# Target volume per atom of ZnAlGaSe4 (I-4) and the corresponding pressure

A volume per atom of 23.69 Å³, within 0.05 Å³, was sought for ZnAlGaSe4 (I-4) by varying the pressure. All runs were performed with r2SCAN in the unnamed code. No settings other than 0, 0.5, 1 and 2 GPa can be used in the calculations.

The calculation at 0 GPa, the first of the series, gave 24.21 Å³. Because pressure lowers the volume per atom, a value that is too high indicates on which side the next setting should lie. Accordingly, 0.5 GPa was tried, with a result of 23.95 Å³. A linear estimate from the last two runs places the target near 1.00 GPa. The run was made at 1 GPa, the closest setting available, and gave 23.70 Å³. With this, the target was reached to within the tolerance after three runs in total.